The workflow calculates the Young's modulus of 8 crystals that contain lithium, one at a time. It stops when a result lies within 2.00 GPa of 80.90 GPa. The calculations use optB88-vdW in VASP. The following table lists the mean nearest-neighbour distance of each candidate. These values come from earlier calculations.

| candidate | structure | mean nearest-neighbour distance (Å) |
|---|---|---|
| Li2Se | antifluorite | 2.60 |
| LiMgBi | half-Heusler | 2.95 |
| Li2S | antifluorite | 2.47 |
| LiInAg2 | Heusler | 2.87 |
| Li2TiAl | Heusler | 2.68 |
| LiAlAg2 | Heusler | 2.74 |
| Li2Te | antifluorite | 2.82 |
| Li2O | antifluorite | 2.00 |

Among crystals that contain lithium, a larger mean nearest-neighbour distance mostly goes with a lower Young's modulus. The search uses this to choose the next candidate. The first calculation is for LiInAg2. The Young's modulus is 43.60 GPa. The target is higher than this result. The next choice is Li2Se, whose mean nearest-neighbour distance is smaller, at 2.60 Å. It gives 64.29 GPa. A linear estimate from the last two results points to a mean nearest-neighbour distance of about 2.38 Å. The closest remaining candidate is Li2S, with 2.47 Å. Its result is 79.79 GPa. Its result matches the target of 80.90 GPa within the tolerance. This crystal is the one sought.